### Selecting from crystals that contain indium by volume per atom

This section identifies which of 8 crystals that contain indium has a volume per atom of 10.94 Å³, within 0.60 Å³. We calculated candidates one by one with SevenNet-l3i5 in SevenNet 0.13.0. Below, the candidates are listed with their known mean atomic mass.

| candidate | structure | mean atomic mass (u) |
|---|---|---|
| AlIn2SbN4 | I-4 | 54.30 |
| Ba2InSbO6 | Fm-3m | 60.72 |
| In2AsP | R3m | 83.88 |
| AlInAg2O4 | C2/m | 52.69 |
| Sc2AlInO6 | R3 | 32.77 |
| In7As3P4 | R3m | 82.31 |
| Ti2InS4I | P4/mmm | 58.21 |
| MgInNi2 | I4/mmm | 64.13 |

The choice of candidates followed a trend from earlier results for crystals that contain indium. In these, the mean atomic mass and the volume per atom mostly rise together.

The first calculation, for AlIn2SbN4, gives 15.00 Å³. The result exceeds the target. AlInAg2O4, with its lower mean atomic mass of 52.69 u, gives 13.35 Å³. To lower the result, we chose Sc2AlInO6, whose mean atomic mass is lower (32.77 u). This gives 11.34 Å³. Its value matches 10.94 Å³ within the tolerance, so this crystal is the one we looked for.